# Searching among iodine-doped crystals for a given substitution energy

The goal is a substitution energy of 0.409 eV, to within 0.050 eV, among 14 iodine-doped crystals. Candidates are calculated one after another with PET-OMat-S+D3(BJ) in UPET 0.3.1. Earlier calculations give the following distances to the site's neighbours for the candidates.

```
candidate    crystal structure                     defect  mean distance to neighbours (Å)
W2Mo2Se7S                   Cm  I-doped, cell of 24 atoms                             2.72
WMoSe2S2                  P3m1  I-doped, cell of 36 atoms                             2.73
SnSeS                     P2/m  I-doped, cell of 24 atoms                             3.04
ZrSeS                     P3m1  I-doped, cell of 27 atoms                             2.96
MoSeS                       Pm  I-doped, cell of 24 atoms                             2.73
Cu2ZnSnSe4               I-42m  I-doped, cell of 40 atoms                             2.78
GaS                   P6_3/mmc  I-doped, cell of 32 atoms                             2.73
GaIn3TeSe3                P3m1  I-doped, cell of 32 atoms                             2.88
BiSb3Te6                    P1  I-doped, cell of 30 atoms                             3.32
SbTe                     P-3m1  I-doped, cell of 48 atoms                             3.28
GaIn3Te2Se2               P3m1  I-doped, cell of 32 atoms                             2.87
Mo2TeSeS2                 P3m1  I-doped, cell of 24 atoms                             2.72
Ga3InSe3S                 P3m1  I-doped, cell of 32 atoms                             2.78
InSe                     P-6m2  I-doped, cell of 32 atoms                             2.97
```

Earlier results for iodine-doped crystals show that those with a larger distance to the site's neighbours mostly have a lower substitution energy. This guides the choice of candidates.

I-doped GaIn3Te2Se2 comes first and gives 0.011 eV. The value falls short of the target, so the next candidate has a smaller distance to the site's neighbours. I-doped W2Mo2Se7S, at 2.72 Å, gives 0.966 eV. Too high, so next comes a crystal with a larger distance to the site's neighbours: I-doped Cu2ZnSnSe4, at 2.78 Å. It gives 0.448 eV. It meets the target 0.409 eV, and the search ends with this crystal.